For a set of 10 crystals that contain oxygen, the task is to find one with a band gap of 4.26 eV, within 0.10 eV. Candidates are calculated one by one with HSE06@PBE in GPAW 26.7.0. The crystal structures had been relaxed with PBEsol before these calculations. Each candidate's mean atomic mass is known in advance and is given in the following table.

```
candidate,structure,mean atomic mass (u)
Zr3GeO8,P-43m,39.5
BaZrO3,cubic perovskite,55.3
SiGePb2O8,P-4m2,53.6
LaSeO,Cmce,78.0
LiZr2BiO6,R3,49.4
Cs2AgAuO2,Fmmm,100.4
LiTa2AgO6,R32,57.3
Li4TaAlO6,Amm2,27.6
SrTaNO2,I4/mcm,62.9
SnTeO4,Pnma,51.7
```

Earlier results for crystals that contain oxygen show that those with a higher mean atomic mass mostly have a smaller band gap. This was used to guide the choice of the next candidate.

We start with Li4TaAlO6, which gives a band gap of 5.11 eV. Since the value is too high, the next candidate is Zr3GeO8, with a higher mean atomic mass of 39.5 u. Its result is 6.12 eV. Against the rule of thumb, Zr3GeO8 gives a result further from the target. The mean atomic mass alone therefore does not decide the outcome, and the search goes on. Since the value is too high, the next candidate is SrTaNO2, with a higher mean atomic mass of 62.9 u. Its result is 2.24 eV. The last two results give a linear estimate of about 50.7 u for the mean atomic mass. Among the candidates left, SnTeO4 is closest with 51.7 u, and its result is 2.65 eV. The result is below the target, so we choose a crystal with a lower mean atomic mass, namely LiZr2BiO6 (49.4 u). It gives 4.32 eV. This crystal meets the target within the tolerance, which ended the search after five runs.